The task is to find, among 12 crystals of space group Cmmm, a crystal with a formation energy of -1.61 eV/atom, within 0.07 eV/atom. We calculate the formation energy for one candidate after another, with PBEsol in the unnamed plane-wave code. For reference, we list the mean nearest-neighbour distance of each candidate. These values come from earlier calculations.

```
candidate	mean nearest-neighbour distance (Å)
VMoSi4	2.561
Zr2HfVN4	2.218
NbSbO4	2.027
Ta3NbC4	2.214
Y2AlGaPd8	2.609
Li2FeCl4	2.463
ThReB4	2.021
MgZnO2	1.947
NbMo	2.753
Y2AlGaPt8	2.634
V2ZnAl5	2.631
Y2AlGaNi8	2.481
```

Earlier results for crystals of space group Cmmm show that those with a larger mean nearest-neighbour distance mostly have a higher formation energy. We use this to guide the choice of candidates. We start the search with Y2AlGaPt8 and obtain -0.92 eV/atom. Since the value is too high, the next candidate should have a smaller mean nearest-neighbour distance. We take Li2FeCl4, with 2.463 Å, which gives -1.38 eV/atom. This is too high, so we turn to a crystal with a smaller mean nearest-neighbour distance: Zr2HfVN4, whose mean nearest-neighbour distance is 2.218 Å. It gives -1.66 eV/atom. Since this falls within the tolerance, this crystal is the answer, found after three runs.